## Screening crystals of space group Cmcm that contain sulfur for a target density

We search 8 crystals of space group Cmcm that contain sulfur for one with a density of 4.6 g/cm³ (to within 0.1 g/cm³), calculating candidates one by one with MACE-MPA-0+D3(BJ) in MACE.

We list the known mean atomic mass for each candidate here.

```
candidate  mean atomic mass (u)
TiS5                         35
CuAgS                        68
LiAgS                        49
AgAuS                       112
CaIrS2O                      62
CuBiSCl2                     75
SnS                          75
NaY2CuS4                     49
```

Since earlier results for crystals of space group Cmcm that contain sulfur mostly pair a higher mean atomic mass with a higher density, we choose candidates accordingly.

CaIrS2O comes first, and its density is 6.5 g/cm³. The value is above the target. The next candidate should have a lower mean atomic mass. TiS5 has 35 u, and it gives 2.8 g/cm³. The result is below the target. Next is LiAgS, with a higher mean atomic mass of 49 u, giving 4.6 g/cm³. This crystal is the one we were looking for, and the search ends here after three runs.